## Tuning the lattice parameter a of HfSe2 (CdI2 type) through the pressure

The lattice parameter a of HfSe2 (CdI2 type) depends on the pressure. We look for the pressure that gives 3.69 Å, within 0.01 Å. For this we run PBE+D3(BJ) calculations in VASP 6.6.1. Only a fixed set of settings is available. These are 0, 1, 2 and 4 GPa.

We begin with 0 GPa. This gives 3.71 Å. So far the result is too high. Since pressure usually shortens the lattice parameters, we move to 2 GPa. The result is 3.67 Å.

By a straight line through the last two points, the target lies at about 1.0 GPa. We run at 1 GPa, the nearest setting. This gives 3.69 Å. The result agrees with 3.69 Å within the tolerance. The search ends after three runs.